Adjusting the pressure to reach a set mean nearest-neighbour distance in Ge2SnAs (Pmm2)

Using LDA in CP2K, we determined the pressure required for the mean nearest-neighbour distance of Ge2SnAs (Pmm2) to equal 2.7193 Å within 0.0040 Å. Runs are available at 0, 2, 4 and 8 GPa and at no other settings.

An initial calculation at 0 GPa returned 2.7432 Å.
The next setting, 4 GPa, was selected on physical grounds: the value so far was too high, and pressure usually brings the atoms closer together. This run gave 2.7006 Å.
A straight line through the last two points reaches the target at about 2.2 GPa. The nearest available setting is 2 GPa, which gave 2.7209 Å.
The result is within the tolerance, and no further runs were needed. In total the search took three runs.